Target: a density of 7.094 g/cm³ for Ni4Si3Ge (Amm2), within 0.010 g/cm³, reached by adjusting the biaxial strain in the (001) plane. Each run is an LDA calculation in CP2K. The available settings are limited to -0.75, 0, +0.75 and +1.5 %.

First, +1.5 % is tried, giving 7.024 g/cm³. So far the result is too low. It is known that stretching a crystal usually lowers its density. The next setting was therefore 0 %, which gave 7.172 g/cm³. A linear estimate from the last two runs puts the target near +0.79 %. The closest setting available is +0.75 %, which gives 7.099 g/cm³. This is within the tolerance of the target, and the search ends.

For reference, the runs are tabulated below in the order in which they were made.

```json
[
  {"strain (%)": 1.5, "density (g/cm³)": 7.024},
  {"strain (%)": 0, "density (g/cm³)": 7.172},
  {"strain (%)": 0.75, "density (g/cm³)": 7.099}
]
```